This section finds the pressure that gives Si4Ge5Pb2C (P3m1) a mean nearest-neighbour distance of 2.406 Å, within 0.003 Å. All runs used rVV10 as implemented in the unnamed plane-wave code. Only 0, 1.5, 3, 4.5 and 6 GPa are available as settings for the runs.

At 0 GPa, the result is 2.422 Å.

The current result is too high. Because pressure usually brings the atoms closer together, the search moved to 3 GPa, which gave 2.397 Å.

The linear estimate is 1.9 GPa. The nearest setting we can use is 1.5 GPa. It gives 2.408 Å.

This meets the target within the tolerance. The search required three runs.